Which of these 14 crystals of space group C2 comes to a band gap of 2.052 eV, within 0.200 eV? Each is calculated in turn with mBJ using VASP. Before these calculations, the crystal structures had been relaxed with PBEsol. Below, the mean atomic mass is listed for each candidate. These values are already known.

```
candidate     mean atomic mass (u)
In6BiSbAs2P2                 102.6
LaLuSi2O7                     43.8
Li2TaNbO6                     38.4
Mg2Zn3HgO6                    45.1
SiGe3O8                       31.2
TeSe2                         95.2
LuScSi2O7                     35.3
NaLiIn4Ag2S8                  60.1
ScAlSi2O7                     21.8
AlInCu2W4O16                  52.5
KCrAs2S7                      42.3
Al3As2PO12                    25.2
Si3Ge2SnN8                    32.9
Mg3Zn2HgO6                    41.7
```

For crystals of space group C2, previous calculations show a trend: as the mean atomic mass rises, the band gap mostly falls. A higher mean atomic mass therefore suggests a smaller band gap.

The calculation for ScAlSi2O7, the first candidate, gives 6.096 eV. This is too high, so a crystal with a higher mean atomic mass is next: NaLiIn4Ag2S8, with 60.1 u. It gives 2.244 eV. This result lies within the tolerance, which identifies the crystal being searched for.